Search for a target substitution energy among point defects in crystals that contain indium

Among 12 point defects in crystals that contain indium, a crystal with a substitution energy of 1.73 eV, within 0.30 eV, was sought by calculating the substitution energy of one candidate after another with SevenNet-0 in SevenNet. Values of the change in volume per atom from earlier calculations are available for all candidates and are given in the table.

```
candidate   crystal structure                                                                defect  change in volume (%)
AlIn5P6                 P-4m2                                             O-doped, cell of 24 atoms                −2.847
Ga3InAs4                P-43m                                            Sn-doped, cell of 32 atoms                 1.612
InCuO2                   R-3m                                            Al-doped, cell of 28 atoms                −4.149
ScAlIn2O6                  R3                                            Sn-doped, cell of 40 atoms                 2.862
InCo3SnS2                R-3m                                            Sb-doped, cell of 28 atoms                −0.265
GaIn2SbAs2               P3m1                                            Si-doped, cell of 24 atoms                −0.360
Sc6InCd                 P-6m2                                            Al-doped, cell of 48 atoms                −0.570
GaIn5N6                  Pmm2                                             O-doped, cell of 24 atoms                −0.244
In3Sb2As                 Imm2  Te-doped, +2.25% biaxial strain in the (001) plane, cell of 30 atoms                 0.576
GaInHgTe4                 I-4                                            Ge-doped, cell of 35 atoms                −1.089
Sc2InN3                I4/mmm                                            Si-doped, cell of 30 atoms                 5.960
InGaZnO4                  R3m                                             N-doped, cell of 28 atoms                 0.405
```

In earlier results for point defects in crystals that contain indium, the change in volume per atom and the substitution energy mostly rise together, and this relation guided which candidate came next.

The first candidate is Al-doped InCuO2, whose substitution energy comes out as −3.30 eV. Too low a value calls for a larger change in volume per atom, so Sn-doped Ga3InAs4, with 1.612 %, follows and gives 0.62 eV. According to a linear estimate, the target corresponds to a change in volume per atom of about 3.243 %. The candidate closest to this among those left is Sn-doped ScAlIn2O6 (2.862 %), with a result of 3.65 eV. The search ended without a match. Taken together, the results and the rule that guided the search place the sought crystal at a change in volume per atom between 1.612 % and 2.862 %, yet none of the remaining candidates falls within that interval. The closest value obtained was that of Sn-doped Ga3InAs4, at 0.62 eV.